This search asks which pressure gives Ti3SiC2 (P6_3/mmc) a lattice parameter c of 17.65 Å, within 0.01 Å. The calculations are done with r2SCAN in VASP. Runs can be done at 0, 1.5, 3 and 6 GPa, but not at any setting in between or beyond.

At 3 GPa, the first result is 17.60 Å. The current result is too low. Given that pressure usually shortens the lattice parameters, the setting 1.5 GPa is the sensible next step, and it yields 17.65 Å. That falls close enough to 17.65 Å, and the search is done.